Which of the crystals that contain scandium meets a set elastic constant C33

The goal is an elastic constant C33 of 259.0 GPa, within 10.0 GPa, among 13 crystals that contain scandium. Each candidate is calculated in turn, using PET-MAD-S 1.6 in UPET. Known values of the formation energy, taken from earlier calculations, are given for all candidates in the table.

```
candidate   structure  formation energy (eV/atom)
Sc2Al2InN5       R-3m                      -1.389
Sc2TiAgN4       P-6m2                      -1.225
Sc3In2N5         R-3m                      -1.305
LuScInN3         I4mm                      -1.418
Lu2ScCd9        P-3m1                      -0.218
ScAl2BAs4        P3m1                      -0.366
ScRuB           P-62m                      -0.648
Y2ScInN4          R3m                      -1.519
Sc5PN4           I4/m                      -1.926
Y3Sc2InN6        P3m1                      -1.695
ScAlAs2          P3m1                      -0.785
ScIrSb          P-62m                      -0.823
ScAlP2           P3m1                      -0.881
```

The choice is guided by earlier results for crystals that contain scandium: where the formation energy is higher, the elastic constant C33 is mostly lower. First up is Sc3In2N5: 387.0 GPa. Too high. Moving to a higher formation energy, we try ScAlAs2 (-0.785 eV/atom) and get 99.3 GPa. The linear estimate from the last two results is a formation energy of about -1.074 eV/atom. Sc2TiAgN4, with -1.225 eV/atom, is nearest among those left and gives 252.8 GPa. With this result, the crystal that was looked for is found after three runs.